### Finding a target band gap among crystals of space group R3m

Among 11 crystals of space group R3m, I searched for the one whose band gap is 2.9 eV, with a tolerance of 0.1 eV. I calculated the band gap for each candidate in turn using PBEsol in CP2K.

From earlier calculations, I already knew the formation energy of each candidate. These values are listed here:

```
candidate  formation energy (eV/atom)
SiGe9                           0.009
GePbTeSe                       −0.307
AlGaO3                         −2.448
ZnSiN2                         −0.607
Si5Ge3                          0.018
ScInN2                         −0.862
Ag3Au3Sb2                       0.144
NbSi4C5                        −0.068
Sr2AgPt                        −0.375
TiSiC2                         −0.099
CdAl2O4                        −2.441
```

I chose the next candidate based on earlier results for crystals of space group R3m, where a higher formation energy usually comes with a smaller band gap.

The search started with ZnSiN2, whose band gap turned out to be 0.6 eV. To bring the result up, I went to AlGaO3, which has a lower formation energy (−2.448 eV/atom). Its result was 2.9 eV. This crystal matches the target of 2.9 eV within the tolerance, which ended my search.